Question: at what shear strain between [0001] and [11-20] is the band gap of BaTiO3 (R3m) equal to 2.49 eV, within 0.01 eV? Method: PBE calculations with VASP. Only the settings 0, +1.5, +3 and +4.5 % are available for runs.

The search begins at 0 %, which gives 2.57 eV. The first result, taken at an end of the range, was too high. That leaves settings on one side only, so we go on with +3 %, which yields 2.39 eV.

From the last two runs, a linear estimate puts the target at about +1.3 %. At +1.5 %, the nearest available setting, the result is 2.49 eV. That meets the target: +1.5 % gives 2.49 eV, after three runs.

For reference, the table gives every run in the order in which it was done.

```
strain (%)  band gap (eV)
0                    2.57
3                    2.39
1.5                  2.49
```